**Search among crystals of two elements for a given minimum optical phonon frequency**

Search among 16 crystals of two elements for a minimum optical phonon frequency of 233.71 cm⁻¹, within 8.00 cm⁻¹. Each candidate is calculated separately with PW91, using VASP 6.6.1.

The mean atomic mass is already known for each candidate and is listed below.

| candidate | structure | mean atomic mass (u) |
|---|---|---|
| CrSi2 | fluorite | 36.06 |
| YSn3 | Fm-3m | 111.26 |
| Li3Y | Fm-3m | 27.43 |
| TaRu | P4/mmm | 141.01 |
| SiGe3 | R3m | 61.49 |
| CaCl2 | fluorite | 36.99 |
| LaB2 | I4/mmm | 53.51 |
| AlN | wurtzite | 20.49 |
| BN | wurtzite | 12.41 |
| RuAs2 | Pnnm | 83.64 |
| Li3Ag | Fm-3m | 32.17 |
| LaC2 | I4/mmm | 54.31 |
| Na2Te | antifluorite | 57.86 |
| Nb3W | P4/mmm | 115.64 |
| GaFe3 | Fm-3m | 59.31 |
| Cu2O | Pn-3m | 47.70 |

In earlier results for crystals of two elements, the mean atomic mass and the minimum optical phonon frequency mostly move in opposite directions: a higher mean atomic mass, a lower minimum optical phonon frequency. This trend guides the search among the candidates.

The first candidate is BN. Its minimum optical phonon frequency comes out at 473.69 cm⁻¹. To lower the result, YSn3 is taken next, with a higher mean atomic mass of 111.26 u. It gives 70.59 cm⁻¹. From the last two results, a straight line places the target near a mean atomic mass of 71.26 u. Nearest among those left: SiGe3 (61.49 u). Result: 67.58 cm⁻¹. Contrary to the rule of thumb, SiGe3 lies further from the target. Hence the mean atomic mass does not decide alone, and the search goes on. Since the value is below the target, we move to a lower mean atomic mass and take AlN, whose mean atomic mass is 20.49 u. The result is 238.83 cm⁻¹. The result is within the tolerance, so this is the crystal that was looked for.